Among 9 crystals that contain nickel, the aim is one with a density of 6.01 g/cm³, within 0.10 g/cm³. Candidates are calculated one after another with PET-OMAD-S in UPET.

Below is the mean atomic mass of each candidate, which is already known.

```
candidate,structure,mean atomic mass (u)
Ni4N,P-43m,49.76
Ni3Cu3Sn2,P-6m2,75.52
Ni3PtSi3Ge,Pm,66.01
LuNi2Sn,Heusler,102.77
NiBiSe,P2_13,115.55
Al4NiRh3,Im-3m,59.42
Ni2PtRuSi4,Pm,65.73
NiGe2,fluorite,67.98
Ni2BrN,P-4m2,52.82
```

In earlier results for crystals that contain nickel, the density was mostly higher where the mean atomic mass was higher. I took this as the guide for the search. The first candidate is Ni3Cu3Sn2, with a density of 9.63 g/cm³. That is too high, so the next candidate has a lower mean atomic mass: Ni2BrN, at 52.82 u. It gives 6.02 g/cm³. This is the crystal I was looking for, so the search ends here.